In this section, the biaxial strain in the (001) plane was sought at which the mean nearest-neighbour distance of Sr2TaRuO6 (P4/mmm) reached 2.145 Å to within 0.001 Å. The runs were made with SevenNet-0 in SevenNet. Calculations could be performed at -0.8, 0, +0.8 and +1.6 %, and at these settings alone.

A first run was made at 0 %. It gave 2.139 Å. So far the result had been too low. It is known that stretching a crystal usually moves its atoms apart. The search therefore moved to +1.6 %, and this gave 2.152 Å.

By a linear estimate through the last two points, the target lay at about +0.74 %. At +0.8 %, the nearest setting that could be used, the result was 2.146 Å. It fell within the tolerance, so the search stopped at this point.

All calculations mentioned in this section appear below, listed in the sequence in which they were run.

| strain (%) | mean nearest-neighbour distance (Å) |
|---|---|
| 0 | 2.139 |
| 1.6 | 2.152 |
| 0.8 | 2.146 |